The aim is to find the biaxial strain in the (010) plane at which GeSnO4 (Cmmm) has an in-plane stress of -20.503 GPa, within 2.000 GPa. The in-plane stress is calculated with PBE in VASP 6.6.1. The available settings are limited to -3, -1.5, +1.5 and +3 %.

The first run, at +3 %, gives 14.043 GPa. It is known that more stretching needs more tensile stress. With the value so far too high, the search moves to -1.5 %, which yields -9.250 GPa.

Drawing a straight line through the last two results gives about -3.7 % for the target. We use -3 %, the nearest available setting, and obtain -20.119 GPa. This run is within the tolerance, and the search concludes after three runs.